Searching over the number of layers for a wanted electron affinity of GeS (Pnma)

For GeS (Pnma), we want to find the number of layers at which the electron affinity comes to 3.58 eV, within 0.01 eV. We answer this with calculations using vdW-DF-cx in VASP. The atomic positions and cell shapes come from an earlier relaxation with rev-vdW-DF2. The settings available to us are limited to 1, 2, 3 and 4 layers, so the search has to stay within these values.

The first run, at 3 layers, gives 3.65 eV.

The result is higher than we want, but one run cannot tell us the direction to take. We therefore make a second run at 4 layers, which gives 3.69 eV.

That step moved us away from the target. So we turn around and try 2 layers, on the other side, which gives 3.58 eV.

We have reached 3.58 eV within the tolerance, and the search ends here.